Matching a required lattice parameter a within crystals of space group Fm-3m that contain oxygen

Among 14 crystals of space group Fm-3m that contain oxygen, a crystal with a lattice parameter a of 7.42 Å (tolerance 0.04 Å) is sought. Candidates are calculated one after the other with PBEsol using VASP.

The candidates are listed below together with their known mean atomic mass.

\begin{tabular}{lr}
\hline
candidate & mean atomic mass (u) \\
\hline
SnAsO3 & 48.3 \\
Ca2FeCoO6 & 29.1 \\
KLaTi2O6 & 37.0 \\
Sr2NbInO6 & 47.9 \\
Ba2ZrPbO6 & 66.9 \\
Sr2FeCuO6 & 39.1 \\
Ba2FeMoO6 & 52.2 \\
YScAl2O6 & 28.4 \\
LuYAl2O6 & 41.4 \\
BaSrZr2O6 & 50.3 \\
Sr2MnBiO6 & 53.5 \\
Sr2TiGeO6 & 39.2 \\
Ba2CdWO6 & 66.7 \\
Sr2ZnOsO6 & 52.7 \\
\hline
\end{tabular}

Among crystals of space group Fm-3m that contain oxygen, those with a higher mean atomic mass have mostly been found to have a larger lattice parameter a as well. The choice is guided accordingly.

The first crystal calculated is Sr2TiGeO6, with a lattice parameter a of 7.70 Å. As the value lies above the target, Ca2FeCoO6 is selected, having a lower mean atomic mass of 29.1 u. It gives 7.41 Å. This crystal is accordingly taken as the one that was looked for, and no further crystals are examined.